Finding the biaxial strain in the (001) plane at which In4BP5 (Cm) reaches a target in-plane stress

At which biaxial strain in the (001) plane does the in-plane stress of In4BP5 (Cm) reach -2.9 GPa, within 0.3 GPa? We answer this with r2SCAN calculations in VASP 6.6.1. Only a fixed set of settings can be used. These are -2, -1, +1 and +2 %.

Our first calculation is at +1 %. It yields 1.3 GPa. So far the result is too high. Because more stretching needs more tensile stress, the next setting is -2 %. It gives -2.8 GPa. That is within the tolerance, so the search stops here.